Calculations with r2SCAN+rVV10 in the unnamed code are used to find the share of Cr replaced by Al at which the net spin moment per atom of Cr2CdS4 (spinel) comes to 0.43 μB, within 0.03 μB. Calculations can be carried out only at the following settings: 0, 25, 50 and 75 %.

A first run was made at 75 %, giving 0.21 μB. The first run used an extreme setting and gave too low a value. The search can therefore proceed in one direction only, and 25 % is selected next. The result is 0.64 μB. A straight line through the last two runs reaches the target at about 49 %. The nearest available setting, 50 %, was run next and gave 0.43 μB. This agrees with the target of 0.43 μB within the tolerance. The search is therefore completed, after three runs.